The question is at what biaxial strain in the (0001) plane the band gap of BN (P6_3/mmc) reaches 3.75 eV, to within 0.02 eV. It is answered by calculations with LDA in CP2K. The set-up allows -4.5, -3, -1.5 and 0 % only, so any answer has to come from one of these.

Starting at 0 %, the result is 3.41 eV. Value too low on the first run, at the limit of the range. With only one side left to try, -1.5 % is the obvious next step. It returns 3.53 eV. On a straight line through the last two results, the target would lie at about -4.3 %. The nearest setting to hand is -4.5 %. It gives 3.76 eV. That is within the tolerance of the target, so the search stops here after three runs.